For MoS2 (P6_3/mmc), the number of layers is sought at which the electron affinity equals 4.401 eV to within 0.020 eV. The calculations employ LDA and were run in CP2K. The available settings are limited to 1, 2, 3 and 5 layers, and calculations at intermediate values are not possible.

The initial run was made at 2 layers and produced 4.296 eV. As the value is too low and the direction of the dependence is not yet known, a second run followed at 1 layer, with the result 4.156 eV. The last step went in the wrong direction, so the next run was made on the other side, at 3 layers. It gave 4.393 eV. The tolerance is met, and the search is accordingly closed.

The table below gives the complete record of runs, arranged in the order in which they were made.

<table>
<tr><th>layers</th><th>electron affinity (eV)</th></tr>
<tr><td>2</td><td>4.296</td></tr>
<tr><td>1</td><td>4.156</td></tr>
<tr><td>3</td><td>4.393</td></tr>
</table>